Suppose we need the width of the top valence band of Rb3AsF6 (Fm-3m) to be 0.56 eV, within 0.02 eV. We find the pressure that achieves this by calculating with r2SCAN in the unnamed plane-wave code at one setting after another. Runs were not possible at arbitrary settings. We could use -2, -1, 0, 0.9, 2.1, 4.5, 9, 15, 22.5 and 30 GPa and no others.

We begin at 2.1 GPa and obtain 0.51 eV.

The value is too low so far. Since one result says nothing about the direction, we try a second setting, 30 GPa, and obtain 0.88 eV.

Drawing a straight line through the last two results, we expect the target near 5.87 GPa. We take the closest setting we can, 4.5 GPa, and get 0.55 eV.

This result meets the target within the tolerance, so we stopped the search at this point.